Here we search for the biaxial strain in the (111) plane that gives MgCr4NiO8 (F-43m) a volume per atom of 10.43 Å³, to within 0.02 Å³. The calculations are done with PBEsol, using Quantum ESPRESSO 7.5. We cannot choose any setting we like here. The only ones we can run are 0, +1.2, +2.4 and +3.6 %.

The first run, at 0 %, gives 10.17 Å³. The value so far is too low. We know that stretching a crystal usually gives it more volume, so the next setting should lie on the side this points to. We try +1.2 %, which gives 10.27 Å³. The last two runs define a straight line, and that line reaches the target near +3.1 %. The closest setting on offer is +3.6 %. It gives 10.56 Å³. If we draw a straight line through the last two results, it meets the target at roughly +2.5 %. We take the closest available setting, +2.4 %, and get 10.43 Å³. This is within the tolerance, so we stop. In total the search needed four runs.